At which biaxial strain in the (001) plane does the volume per atom of Hf2CdAg (P4mm) reach 21.247 Å³, within 0.030 Å³? Calculations with PBE in Quantum ESPRESSO 7.5 answer this. At settings other than -1.5, 0, +1.5 and +3 %, no runs can be done.

At +1.5 %, the first run gives 21.061 Å³. So far the result is too low. Because stretching a crystal usually gives it more volume, the search turns to +3 %. The run there gives 21.250 Å³. The target of 21.247 Å³ is met within the tolerance, and the search is complete after two runs. By interpolation, the setting for exactly 21.247 Å³ is roughly +2.98 %.